This section describes a search over 10 films that contain niobium. The target is a surface energy of 1.63 J/m², with a tolerance of 0.07 J/m², and each surface energy is computed with r2SCAN+rVV10 in the unnamed code, one candidate at a time.

The table below gives the mean nearest-neighbour distance for each candidate, taken from earlier calculations.

```
candidate        crystal structure    film  mean nearest-neighbour distance (Å)
LiNbO3(0001)                   R-3  14.2 Å                               1.9175
MgNb2S4(001)                  Pnnm   5.0 Å                               2.3951
Nb2Ni(101)                  I4/mcm  11.4 Å                               2.5232
NbWMo2(010)                   Cmm2   4.5 Å                               2.5589
Nb8In(110)                  I4/mmm  13.9 Å                               2.7971
NbNiO4(001)                   P2/c   9.9 Å                               1.8579
Nb2Al3Cu(10-10)           P6_3/mmc   8.8 Å                               2.5896
Ba2YNbO6(110)                Fm-3m   9.0 Å                               2.1492
NbN(11-20)                 WC type   8.8 Å                               2.1528
NbAlO4(010)                   Pbcn  16.9 Å                               1.8453
```

For films that contain niobium, earlier calculations show that the surface energy is mostly higher where the mean nearest-neighbour distance is larger. We made use of this trend when choosing candidates. The first candidate is LiNbO3(0001), and its surface energy comes out as 0.48 J/m². The last result falls short, so we go to NbN(11-20), where the mean nearest-neighbour distance is larger (2.1528 Å). The calculation gives 3.54 J/m². The result is above the target. We therefore pick Ba2YNbO6(110), whose mean nearest-neighbour distance is smaller at 2.1492 Å, and obtain 1.62 J/m². This crystal therefore meets the requirement, which completes the search after three runs.